Finding the share of As replaced by P that gives CaHgAs (P-62m) a chosen volume per atom

Target: a volume per atom of 21.61 Å³ for CaHgAs (P-62m), within 0.08 Å³. The setting to vary is the share of As replaced by P. All runs use PET-OMAD-S in UPET. Settings are fixed in advance. They are 0, 33.3, 66.7 and 100 %, and runs are possible at these only.

At 66.7 %, the first calculation gives 22.18 Å³.

The result lies above the target. A second setting is needed to see the trend. At 100 %, the value is 21.62 Å³. With 21.62 Å³ at 100 %, the target of 21.61 Å³ is reached. That took two runs.